At which biaxial strain in the (010) plane does the maximum zone-centre phonon frequency without LO shift of P (Cmce) come to 465 cm⁻¹, within 1 cm⁻¹? This is answered by PBE+D3(BJ) calculations carried out in Quantum ESPRESSO 7.5. The settings available for runs are limited to -0.5, 0, +0.5 and +1 %.

The calculation at 0 % yields 461 cm⁻¹.

Since the result is too low and one run does not show the direction, +1 % is tried next. The result is 453 cm⁻¹.

The linear estimate based on the last two runs is -0.50 %. Taking the nearest available setting, -0.5 %, yields 465 cm⁻¹.

The target of 465 cm⁻¹ is thus met within the tolerance, and the search is concluded after three runs.